### Finding the biaxial strain in the (0001) plane that gives NbN (WC type) a desired mean nearest-neighbour distance

The question addressed here is at which biaxial strain in the (0001) plane the mean nearest-neighbour distance of NbN (WC type) reaches 2.246 Å, within 0.001 Å, and it is answered by SCAN calculations in GPAW. Calculations are available only at 0, +0.75, +1.5 and +2.25 %, so the answer can be given only in terms of these settings.

At 0 %, the initial run produces 2.224 Å. The present value is too low. Given that stretching a crystal usually moves its atoms apart, the appropriate step is towards +1.5 %, and the run at that setting returned 2.239 Å. From a straight line through the last two results, the target should be reached at about +2.20 %, and the run at the nearest available setting, +2.25 %, yields 2.247 Å. The result is thus within the tolerance, which concludes the search after three runs.